**The share of Y replaced by Mg at which YB2 (P6/mmm) reaches the wanted Debye temperature**

Our aim was to tune the share of Y replaced by Mg until the Debye temperature of YB2 (P6/mmm) came within 7.00 K of 794.40 K. All runs were done in VASP with PBEsol. Only the settings 0, 33.3, 66.7 and 100 % were possible for the runs.

The run at 33.3 % comes out at 814.29 K. The value is above the target, but from a single run we do not know in which direction to move. A second run at 0 % gives 797.90 K. This meets the target of 794.40 K within the tolerance, which ends the search.